At which strain along [010] under uniaxial stress does the volume per atom of CdSnO3 (Pnma) reach 12.82 Å³, within 0.01 Å³? This is determined by calculations with PBE in VASP. Calculations can be carried out at 0, +0.75, +1.5 and +2.25 % and at no other settings.

The search begins at 0 %, which gives 12.68 Å³. Because stretching a crystal usually gives it more volume, and the value obtained so far is too low, the search was moved to +1.5 %. This run gave 12.77 Å³.

The last two runs, joined by a straight line, put the target near +2.33 %. At +2.25 %, the nearest available setting, 12.82 Å³ is obtained. The result lies within the tolerance of the target, so the search was ended after three runs.

A record of all runs, in chronological order, is given below.

<table>
<tr><th>strain (%)</th><th>volume per atom (Å³)</th></tr>
<tr><td>0</td><td>12.68</td></tr>
<tr><td>1.5</td><td>12.77</td></tr>
<tr><td>2.25</td><td>12.82</td></tr>
</table>